### Searching crystals that contain oxygen for a given minimum direct gap

The question addressed here is which of 10 crystals that contain oxygen reaches a minimum direct gap of 1.06 eV, allowing a deviation of 0.08 eV. Candidates were calculated singly with PBEsol in Quantum ESPRESSO.

Values of the formation energy from earlier calculations are available for all candidates and are shown in the table.

| candidate | structure | formation energy (eV/atom) |
|---|---|---|
| ZnCdSi2O6 | R3 | -2.17 |
| ScGaCu2O4 | P-3m1 | -1.88 |
| TiSnO4 | Cmmm | -2.42 |
| AgBO2 | P2_1/c | -1.47 |
| Ca2HfPtO6 | C2/m | -2.55 |
| Rb2O | rutile | -0.95 |
| LiLaTi2O6 | I-42m | -3.12 |
| Ti2SnO6 | C2 | -2.46 |
| ZrHfPb2O6 | R3m | -2.60 |
| NaNbO3 | P4mm | -2.55 |

The selection is guided by earlier results for crystals that contain oxygen: in these, a higher formation energy mostly goes with a smaller minimum direct gap.

A first calculation on Rb2O yields 0.38 eV. The next candidate is AgBO2, selected for its lower formation energy of -1.47 eV/atom, since the previous value was too low. Its result is 1.05 eV. For AgBO2, the value of 1.05 eV is close enough to 1.06 eV, and the search is complete.